Searching over biaxial strain in the (001) plane for a target density in TaNb3VN5 (Cm)

Our question: at what biaxial strain in the (001) plane does the density of TaNb3VN5 (Cm) reach 9.388 g/cm³, within 0.020 g/cm³? We answer it with r2SCAN calculations in VASP. The available settings are -3.6, -2.4, -1.2 and 0 %. No values in between can be computed here.

Run one, at 0 %, gives 9.241 g/cm³.

So far the value is too low. Since stretching a crystal usually lowers its density, the search moves to -1.2 %. That run gives 9.399 g/cm³.

That does it. The setting -1.2 % gives 9.399 g/cm³, which meets the target of 9.388 g/cm³, after two runs.